The aim is to find the pressure at which the mean nearest-neighbour distance of K2Br3 (R-3c) reaches 2.89 Å, within 0.02 Å. Calculations with PBEsol in the unnamed code are used to answer this. Calculations are available only at 0, 2, 4, 6 and 8 GPa, so the question can be answered only for these settings.

Starting at 0 GPa, the calculation returns 3.20 Å. As the result is too high and pressure usually brings the atoms closer together, the search moves to 4 GPa. That run gives 3.03 Å. The last two runs, joined by a straight line, point to roughly 7.3 GPa. Since 8 GPa is the nearest setting available, it is calculated next and gives 2.90 Å. That value is acceptable, and the search is complete.